The mean nearest-neighbour distance of Cs2PdI6 (I4/mmm) depends on the biaxial strain in the (001) plane. We look for the biaxial strain in the (001) plane that gives 2.9672 Å, within 0.0005 Å. For this we run PBEsol calculations in VASP. The runs are limited to -1, -0.5, 0, +0.5 and +1 %.

At 0 %, the first run gives 2.9699 Å. Our value is too high. It is known that stretching a crystal usually moves its atoms apart. This points to -0.5 % as the next setting. With -0.5 %, the value is 2.9673 Å. The value lies within the tolerance. We stop after two runs.